Finding the pressure that gives AlB2N3 (Fmm2) a chosen volume per atom

At which pressure does the volume per atom of AlB2N3 (Fmm2) reach 10.633 Å³, within 0.020 Å³? Calculations with rev-vdW-DF2 in VASP 6.6.1 answer this. Calculations are available only at 0, 0.5, 1 and 1.5 GPa.

At 0 GPa, the first run gives 10.822 Å³. So far the result is too high, and pressure lowers the volume per atom. The search therefore continues with 1 GPa, giving 10.473 Å³.

A linear estimate from the last two runs puts the target near 0.54 GPa. The closest available setting is 0.5 GPa, which gives 10.633 Å³. That is close enough to 10.633 Å³. The search needed three runs in all.